# Finding the biaxial strain in the (0001) plane that brings Al4C3 (R-3m) to a chosen volume per atom

This search asks which biaxial strain in the (0001) plane gives Al4C3 (R-3m) a volume per atom of 11.7 Å³, to within 0.1 Å³. Each step is an r2SCAN calculation in VASP. Only the settings -3, -1.5, 0, +1.5 and +3 % are available for calculation.

We start at -3 % and obtain 10.8 Å³. The value so far is too low. Since stretching a crystal usually gives it more volume, the next run moves to 0 %, which gives 11.4 Å³. Drawing a straight line through the two latest points puts the target near +1.5 %. At +1.5 %, the nearest setting we can use, the value is 11.7 Å³. That meets the target of 11.7 Å³ within the tolerance, so no further runs are needed.